Among 9 point defects in crystals that contain mercury, which one has a change in volume per atom of 0.5 % (within 0.1 %)? We compute candidates singly with MACE-MPA-0 in MACE. Earlier calculations supply the distance to the site's neighbours for all candidates. We list them in the table below.

```
candidate    crystal structure                                                                 defect  mean distance to neighbours (Å)
CdHgTeS                   Pmm2                                             Bi-doped, cell of 32 atoms                             2.91
Ca3Hg3As2P                  P3                                             Te-doped, cell of 27 atoms                             3.33
HgS                     P6_3mc  Bi-doped, +0.75% biaxial strain in the (0001) plane, cell of 32 atoms                             2.85
Zn2Cd2HgS5                 R3m                                             Ag-doped, cell of 40 atoms                             2.56
CdHgS2                  Pna2_1                                              P-doped, cell of 32 atoms                             2.48
Cd3Hg3Te4S2                 Pm                                             Sb-doped, cell of 24 atoms                             2.80
CdHg2Te3                  P3m1                                             Br-doped, cell of 24 atoms                             3.17
Ba2CuHgS4               P4/mmm                                             As-doped, cell of 32 atoms                             2.54
ZnCdHg2Te4                Pmm2                                                               12.5% As                             2.58
```

For point defects in crystals that contain mercury, earlier results link a larger distance to the site's neighbours mostly to a larger change in volume per atom. We pick candidates with this in mind. Bi-doped CdHgTeS comes first. Its change in volume per atom is 1.6 %. That is too high, so we take a crystal with a smaller distance to the site's neighbours: Sb-doped Cd3Hg3Te4S2, with 2.80 Å. It gives -0.3 %. Fitting a straight line to the last two results places the target at a distance to the site's neighbours of about 2.85 Å. Bi-doped HgS, at 2.85 Å, is the closest of those left, and its result is 1.5 %. To meet the target of 0.5 %, the wanted crystal should have a distance to the site's neighbours between 2.80 Å and 2.85 Å, as the rule and the results so far indicate. No candidate that remains untried lies there. The search ends with Sb-doped Cd3Hg3Te4S2 nearest, at -0.3 %.